The task is to find the strain along [001] under uniaxial stress at which AlGa7As5P3 (Cm) has a mean nearest-neighbour distance of 2.3845 Å, within 0.0010 Å. The runs use PET-OMAD-S in UPET 0.3.1. Runs can be made only at -3, -1.5, 0, +1.5 and +3 %. Settings in between cannot be run.

At 0 %, the first run gives 2.3912 Å.

Because stretching a crystal usually moves its atoms apart and the current value is too high, the next setting to try is −1.5 %. This yields 2.3840 Å.

The tolerance is met. The search stops here.

By interpolation, the value would be exactly 2.3845 Å at about −1.40 %.